# Screening of crystals of three elements by elastic constant C44

Which of 10 crystals of three elements has an elastic constant C44 of 51.01 GPa, within 2.00 GPa? The elastic constant C44 is calculated with revPBE in GPAW, one candidate at a time. The table below lists the volume per atom of each candidate from earlier calculations.

| candidate | structure | volume per atom (Å³) |
|---|---|---|
| AlFe2Mo | Heusler | 12.72 |
| RbPbI3 | cubic perovskite | 54.72 |
| YPtBi | half-Heusler | 25.93 |
| GaAlP2 | P3m1 | 21.46 |
| InAlSb2 | P-4m2 | 33.58 |
| LiInTe2 | P-4m2 | 34.99 |
| LiZnP | half-Heusler | 16.32 |
| Mg4GeSn | P4/mmm | 24.66 |
| YNiBi | half-Heusler | 23.16 |
| CsPbI3 | cubic perovskite | 55.47 |

Among crystals of three elements, a larger volume per atom has mostly gone with a lower elastic constant C44 in earlier results, and the search uses this as a guide.

We start with AlFe2Mo, which gives 115.90 GPa. Being above the target, this calls for a larger volume per atom. LiInTe2, at 34.99 Å³, gives 12.28 GPa. A linear estimate from the last two results places the target near a volume per atom of 26.67 Å³. The closest remaining candidate is YPtBi, at 25.93 Å³, with 39.86 GPa. A straight line through the last two results puts the target at a volume per atom of about 22.27 Å³. Of the remaining candidates, GaAlP2 comes nearest (21.46 Å³) and gives 38.34 GPa. The result for GaAlP2 moved away from the target, against the rule of thumb, so the volume per atom is not all that counts. The search continues. Being below the target, this calls for a smaller volume per atom. LiZnP, at 16.32 Å³, gives 50.84 GPa. This result lies within the tolerance, so this crystal is the one looked for.